**The share of Rh replaced by In at which CuRhO2 (R-3m) attains a prescribed lattice parameter a**

We search for the share of Rh replaced by In that gives CuRhO2 (R-3m) a lattice parameter a of 5.728 Å within 0.020 Å. The lattice parameter a is calculated with PET-OMAD-S in UPET. Only the settings 0, 33.3, 66.7 and 100 % are available for calculation.

At 33.3 %, the first run yields 5.458 Å.

Too low a value results. A second run at 0 % is made to find the direction and gives 5.309 Å.

A straight line through the last two runs reaches the target at about 94 %. The nearest available setting is 100 %, which gives 5.729 Å.

This result matches the target of 5.728 Å within the tolerance. The search ends here, after three runs.